# The mean nearest-neighbour distance of NiPtSi2 (Pmn2_1) as a function of the pressure

A search was made for the pressure at which the mean nearest-neighbour distance of NiPtSi2 (Pmn2_1) equals 2.3409 Å to within 0.0020 Å, using PET-OMat-S as implemented in UPET. Calculations are available only at 0, 3, 6, 9 and 12 GPa, so the search is confined to these settings.

A first run at 0 GPa produces 2.3642 Å. Because pressure usually brings the atoms closer together, a result that is too high points to the side of the range where 6 GPa lies, and the run at that setting gave 2.3421 Å. This lies within the tolerance, and the search ended there.